The task is to find, among 11 crystals that contain sodium, one whose maximum zone-centre phonon frequency without LO shift is 510.63 cm⁻¹ to within 30.00 cm⁻¹. Each candidate is calculated separately with SevenNet-l3i5 in SevenNet 0.13.0.

For each candidate the mean nearest-neighbour distance is already known from earlier calculations:

```
candidate             mean nearest-neighbour distance (Å)
NaAu2N (P4/mmm)                                    2.1726
Na2NbZnO4 (P-6m2)                                  2.0508
NaZnAs (P4/nmm)                                    2.7706
KNaZrN2 (P-4m2)                                    2.3632
Na3Ta2NbB2O12 (Amm2)                               1.8379
Na2TaNbO6 (Pmm2)                                   2.0698
NaLi2F3 (Immm)                                     2.0611
NaAuO (P4/mmm)                                     2.1885
KNa2Cl3 (Immm)                                     2.8621
Na2Sn2O5 (P4/mmm)                                  2.1682
Na2TaNbO6 (Fm-3m)                                  2.1592
```

The choice is guided by earlier results for crystals that contain sodium, in which a larger mean nearest-neighbour distance mostly comes with a lower maximum zone-centre phonon frequency without LO shift. We begin with Na2TaNbO6 (Fm-3m). Its maximum zone-centre phonon frequency without LO shift comes out as 917.09 cm⁻¹. Since the value is too high, we choose KNaZrN2, whose mean nearest-neighbour distance is larger, at 2.3632 Å. Its result is 519.13 cm⁻¹. This crystal meets the target of 510.63 cm⁻¹ within the tolerance, so it is the one we wanted.